Dependence of the volume per atom of BiSb3Te6 (R3m) on strain along [1-100] under uniaxial stress

At what strain along [1-100] under uniaxial stress does BiSb3Te6 (R3m) have a volume per atom of 31.722 Å³, within 0.020 Å³? Calculations with PBE+D3(BJ) in VASP 6.6.1 answer this. Of all possible settings, only -3.6, -2.4, -1.2 and 0 % are covered by calculations.

The first run, at 0 %, gives 31.996 Å³.

Given that stretching a crystal usually gives it more volume, and that the present result is too high, the search continues with -2.4 %. The value there is 31.733 Å³.

Here the result is close enough to 31.722 Å³ to fall within the tolerance, which ends the search.